Formation energy across crystals of space group P4/mmm: searching for a target value

We have 10 crystals of space group P4/mmm and want the one whose formation energy is −3.26 eV/atom, give or take 0.08 eV/atom. Each candidate is calculated separately with PBEsol in CP2K.

From earlier calculations we already know the mean nearest-neighbour distance of each candidate:

| candidate | mean nearest-neighbour distance (Å) |
|---|---|
| TiNbC2 | 2.186 |
| Sr2ScTaO6 | 2.125 |
| AlSb | 2.738 |
| La2In8Rh | 3.060 |
| HfVNi2 | 2.533 |
| Y2Sc2O | 2.496 |
| HfTaNi2 | 2.631 |
| HfNbNi2 | 2.667 |
| Sr2NbBiO6 | 2.235 |
| CoPdSi4 | 2.347 |

Among crystals of space group P4/mmm, a larger mean nearest-neighbour distance has mostly gone together with a higher formation energy in earlier results, and we can use that to pick candidates.

The first candidate is AlSb, and its formation energy comes out at 0.28 eV/atom.

We are above the target, so I chose Sr2ScTaO6, which has a smaller mean nearest-neighbour distance (2.125 Å). The calculation gives −3.30 eV/atom.

So this crystal is the one, found after two runs.